Notes on pressure and the target lattice parameter a of InSi (I-4m2)

Target: a lattice parameter a of 5.278 Å for InSi (I-4m2), within 0.002 Å. To get there, the pressure is changed and each run is calculated in GPAW 26.7.0 with PBEsol. We can set up runs at 0, 0.5, 1, 1.5 and 2 GPa and at no other setting.

Beginning with 0 GPa, the value comes out at 5.310 Å. So far the value is too high. Known from physics: pressure usually shortens the lattice parameters. Next run uses 1 GPa and gives 5.288 Å.

A straight line through the last two runs reaches the target at about 1.45 GPa. The nearest available setting is 1.5 GPa, which gives 5.277 Å. That meets the target: 1.5 GPa, with 5.277 Å, after three runs.

In the order they were carried out, the runs were as follows.

<table>
<tr><th>pressure (GPa)</th><th>a (Å)</th></tr>
<tr><td>0</td><td>5.310</td></tr>
<tr><td>1</td><td>5.288</td></tr>
<tr><td>1.5</td><td>5.277</td></tr>
</table>